At which pressure does Li2CuAgS2 (P-6m2) reach a density of 4.74 g/cm³, within 0.04 g/cm³? This is answered with PBEsol calculations in GPAW. Only the settings 0, 4, 8 and 12 GPa are available for calculation.

Run 1 is at 0 GPa and gives 4.38 g/cm³. The last result was too low. The relevant physical fact is that pressure raises the density. Accordingly, 4 GPa was chosen next. This run gave 4.74 g/cm³. The deviation from 4.74 g/cm³ is within the tolerance. In total, the search took two runs.